At which pressure does the mean nearest-neighbour distance of SrSn2PbO6 (P-6m2) come to 2.244 Å, within 0.001 Å? This was determined from PET-OMat-S calculations in UPET. Only the settings 0, 1.5, 3 and 6 GPa are accessible in the present set of runs.

A first calculation at 0 GPa results in 2.260 Å. At this stage the result was too high. It is known that pressure usually brings the atoms closer together, so 1.5 GPa was chosen next, giving 2.252 Å. Linear estimation from the last two results places the target near 3.0 GPa, so we ran 3 GPa, which yields 2.244 Å. With 2.244 Å at 3 GPa, the search ends after three runs.